**Selecting a crystal by its cohesive energy from among crystals with the rock-salt structure**

Which of 11 crystals with the rock-salt structure has a cohesive energy of 5.10 eV/atom, within 0.10 eV/atom? The cohesive energy is calculated for one candidate at a time, with AFQMC in the unnamed plane-wave code.

For each candidate, the mean nearest-neighbour distance has already been calculated. These values are collected in the following table.

| candidate | mean nearest-neighbour distance (Å) |
|---|---|
| CdS | 2.709 |
| MgTe | 2.962 |
| BaO | 2.768 |
| MgSe | 2.725 |
| MgS | 2.593 |
| BeO | 1.812 |
| CaO | 2.402 |
| MgO | 2.105 |
| PbTe | 3.229 |
| SrO | 2.577 |
| PbS | 2.958 |

Since earlier results for crystals with the rock-salt structure show that a larger mean nearest-neighbour distance mostly comes with a lower cohesive energy, the candidates are chosen with this in mind.

For BeO, taken first, the result is 5.67 eV/atom. The value is above the target, which points to a larger mean nearest-neighbour distance. Accordingly, MgO (mean nearest-neighbour distance 2.105 Å) is calculated and gives 5.18 eV/atom. This crystal is therefore the one that was sought, and the search ends here.